### A screen of crystals of space group R3 by formation energy

Which of 13 crystals of space group R3 has a formation energy of -2.706 eV/atom, within 0.090 eV/atom? The formation energy is calculated with PBEsol in VASP, one candidate at a time. Each candidate's mean atomic mass is known from the start and appears in the following table.

| candidate | mean atomic mass (u) |
|---|---|
| Al9Co4Ni2 | 39.7 |
| Li2NbAsO6 | 27.8 |
| Zr3Si3N8 | 33.6 |
| Hf2ZnCdO6 | 63.1 |
| Pt4SbP7 | 93.2 |
| MnAl3O6 | 23.2 |
| Co3IrSi3Ge | 65.7 |
| Zr3Ge3N8 | 43.1 |
| Fe3PdPt3 | 122.7 |
| Co3WSi4 | 59.1 |
| AlGa2InSe6 | 75.5 |
| Cu2SiGeO6 | 32.4 |
| LuScAl2O6 | 37.0 |

Within crystals of space group R3, the formation energy has mostly been higher where the mean atomic mass is higher, according to earlier results. This rule, limited to crystals of space group R3, steers the choice of candidates.

The first candidate is Co3WSi4, with a formation energy of -0.455 eV/atom.

That is too high, so the next candidate has a lower mean atomic mass: MnAl3O6, with 23.2 u. It gives -2.725 eV/atom.

That is within the tolerance of the target, and this crystal is the one we wanted.